This search goes through 10 films that contain lead to find an ionisation energy of 4.98 eV within 0.07 eV. The calculations use PBEsol in PySCF 2.15.1, one candidate at a time. For each candidate, the band gap has been calculated before. These values are summarised in the table that follows.

| candidate | crystal structure | film | band gap (eV) |
|---|---|---|---|
| CdPbS2(100) | Pmn2_1 | 7.7 Å | 1.60 |
| SnPbTeS(11-20) | R3m | 4.3 Å | 1.13 |
| SnPbSe2(110) | – | 9 Å, Sn at the surface | 0.83 |
| PbCl2(110) | fluorite | 7.3 Å | 2.94 |
| PbBr2(100) | rutile | 14.1 Å | 2.77 |
| SiGePbC(11-20) | P3m1 | 3.8 Å | 0.78 |
| Pb2TeSe(11-20) | R-3m | 8.9 Å | 0.82 |
| SiGe2Pb(11-20) | R3m | 4.2 Å | 0.35 |
| PbSe(110) | – | 9 Å, Pb at the surface | 0.97 |
| SnPb5Se6(010) | C2/m | 12.9 Å | 0.52 |

The choice of candidates is guided by earlier results for films that contain lead. In these, the ionisation energy is mostly higher when the band gap is larger. The search starts with PbBr2(100), which gives 6.64 eV. Since the value is too high, SnPbSe2(110) is taken next for its smaller band gap of 0.83 eV. The result is 4.99 eV. The result agrees with the target of 4.98 eV within the tolerance. This crystal is the one looked for.